We want the strain along [1-100] under uniaxial stress that brings the density of Bi4Te3S3 (R3m) to 7.456 g/cm³, with a tolerance of 0.005 g/cm³. To find it, we run calculations with PBE+D3(BJ) in VASP at several settings. The available settings are limited to -2, -1, 0, +1 and +2 %.

Run one is at 0 % and yields 7.484 g/cm³. So far the result is too high. Here it helps that stretching a crystal usually lowers its density. Following that, we move to +2 %, which gives 7.437 g/cm³.

From the last two results, a straight line suggests about +1.2 %. So we try +1 %, the nearest available setting. The result is 7.459 g/cm³. This meets the target of 7.456 g/cm³ within the tolerance, which took three runs in all.